This entry determines, by calculations with SevenNet-0 in SevenNet, the share of Se replaced by S that brings the density of MgCd4HgSe6 (Cm) to 5.272 g/cm³ within 0.040 g/cm³. The available runs are limited to the settings 0, 33.3, 50, 83.3 and 100 %.

The initial run is made at 0 % and gives 5.361 g/cm³.
At the extreme setting used first, the value was too high. This leaves only the settings on one side to be tried. The run at 33.3 % gives 5.146 g/cm³.
The target of 5.272 g/cm³ lies between the results for 0 % and 33.3 %, which are neighbouring settings, but neither falls within the tolerance. The closer of the two is 0 %, at 5.361 g/cm³. A linear interpolation between them reaches the target at about 14 %.